## Status of the search among crystals of three elements for a wanted longitudinal speed of sound

My aim is a crystal among 12 crystals of three elements with a longitudinal speed of sound of 8.00 km/s, give or take 0.20 km/s. I run PET-OMAD-S calculations in UPET for one candidate after another.

Earlier calculations already provide the mean nearest-neighbour distance of each candidate. I list these values here.

```
candidate          mean nearest-neighbour distance (Å)
TiWO5 (Pmn2_1)                                    1.81
TiPtSi2 (Pmn2_1)                                  2.50
ZnSiN2 (R3m)                                      1.78
Pd2SiGe (Pmc2_1)                                  2.46
Ca4SO3 (Pm-3m)                                    2.53
Zr4C3O (Cmmm)                                     2.30
WPbO4 (I4_1/a)                                    1.93
K4HI3 (Pm-3m)                                     3.43
Sc3AlN4 (Pm-3m)                                   2.19
Al2NiMo (Heusler)                                 2.59
NbW2C3 (Immm)                                     2.16
Cd4Te3Se (P-43m)                                  2.72
```

I used a trend from earlier results for crystals of three elements. Those with a larger mean nearest-neighbour distance mostly have a lower longitudinal speed of sound. The first candidate is Pd2SiGe, with a longitudinal speed of sound of 5.03 km/s. The value is too low. So the next pick is TiWO5, whose mean nearest-neighbour distance is smaller, at 1.81 Å. It gives 6.19 km/s. Since the result is too low, I moved to ZnSiN2, whose mean nearest-neighbour distance is smaller at 1.78 Å. The result is 7.94 km/s. This is the crystal I was looking for, so the search ends after three runs.